Strain along [110] under uniaxial stress and the transverse strain of SnC (zinc blende)

For SnC (zinc blende), the question was at which strain along [110] under uniaxial stress its transverse strain would equal 0.171 %, within 0.040 %. It was answered with PBEsol+D3(BJ) calculations run in GPAW 26.7.0. Runs were possible only at -1.6, -0.8, +0.8 and +1.6 %.

At +0.8 %, the first result was −0.185 %.

The last value was too low. The next setting, −0.8 %, was taken from the side indicated by the fact that a crystal that is stretched in one direction usually shrinks across it, and the run gave 0.182 %.

This met the target: at −0.8 % the value was 0.182 %, after two runs in all.

By interpolation between the runs, the value would be exactly 0.171 % at about −0.752 %.